# Finding the share of Zr replaced by V that gives ZrWSi (P-62m) the formation energy we want

Which share of Zr replaced by V gives ZrWSi (P-62m) a formation energy of -0.42 eV/atom, to within 0.01 eV/atom? We find out by calculating with PET-OMat-S in UPET. We can only run calculations at 0, 33.3, 66.7 and 100 %, so those are the settings we have to work with.

Running first at 100 %, we get -0.28 eV/atom. Starting at an end of the range, we get a value that is too high. That leaves one direction to search in. 33.3 % comes next and gives -0.43 eV/atom. Close enough: the result sits within the tolerance, so the search ends here. An interpolation between the runs gives about 37.7 % for exactly -0.42 eV/atom.